Refractive index among crystals of two elements

We search 14 crystals of two elements for a refractive index of 2.421, within 0.050, calculating one candidate at a time with LDA in VASP. Before these calculations, all structures had been relaxed with r2SCAN.

Values of the band gap for all candidates were available from earlier calculations and are collected below.

```
candidate  structure  band gap (eV)
TiO2          rutile            1.8
SiC         wurtzite            2.1
MgSe       NiAs type            2.2
MgH2            Pa-3            2.3
SiO2          P3_221            5.7
SiO2          C222_1            5.5
MgH2          rutile            3.4
SrO2            Cmcm            2.3
ZnS           P6_3mc            2.0
SiO2           I-42d            5.7
LiC             Immm            3.2
SnO2          P3_221            1.7
GeO2          rutile            1.7
Mg3N2           R-3c            1.4
```

Since earlier results for crystals of two elements mostly pair a larger band gap with a lower refractive index, the candidates are chosen accordingly.

A first calculation for SnO2 gives 1.943. The result falls short of the target. The next candidate therefore has a smaller band gap: Mg3N2 (1.4 eV), which gives 2.454. This crystal meets the target of 2.421 within the tolerance, and the search stops.